Which of 10 crystals that contain manganese has a degree of spin polarisation near the Fermi level of 28.6 %, within 2.0 %? The degree of spin polarisation near the Fermi level is calculated for one candidate at a time. The calculations use LDA in VASP. The geometries were not relaxed in this step. They had been relaxed with r2SCAN before.

Each candidate comes with a known mean atomic mass. The values are listed here.

```
candidate              mean atomic mass (u)
MnNi3 (Cu3Au type)                       58
MnPt3 (Cu3Au type)                      160
MnAl (CsCl type)                         41
V2MnRuO6 (R3)                            35
MnPt (P4/mmm)                           125
MnRhSb (half-Heusler)                    93
Ti2MnCoSb2 (R3m)                         76
Mn2AlCo4Ge (P4/mmm)                      56
MnPd3 (Cu3Au type)                       94
MnFeNi3Pd3 (Pmmm)                        76
```

Earlier results for crystals that contain manganese show a trend. Those with a higher mean atomic mass mostly have a lower degree of spin polarisation near the Fermi level. This guides the choice.

1. First comes MnFeNi3Pd3. Its result is 35.7 %.
2. This lies above the target. A higher mean atomic mass should help. MnRhSb is taken next, with a mean atomic mass of 93 u. The result is 27.3 %.

The search ends here. This crystal is the one sought.